**Biaxial strain in the (001) plane as a means of setting the volume per atom of NiSi3P4 (I-42m)**

The aim is to determine the biaxial strain in the (001) plane for which NiSi3P4 (I-42m) attains a volume per atom of 17.28 Å³, within a tolerance of 0.03 Å³. The calculations are carried out in Quantum ESPRESSO with LDA. Calculations are available only at the following settings: -1, 0, +1 and +2 %.

At 0 %, the initial calculation yields 16.92 Å³. So far the result is too low. It is known that stretching a crystal usually gives it more volume. The search therefore moves to +1 %, which yields 17.10 Å³. From the last two runs, a linear estimate puts the target at about +2.0 %. Of the settings available, +2 % lies closest, and there the result is 17.27 Å³. The result is within the tolerance, so no further run is needed. In total, three runs were made.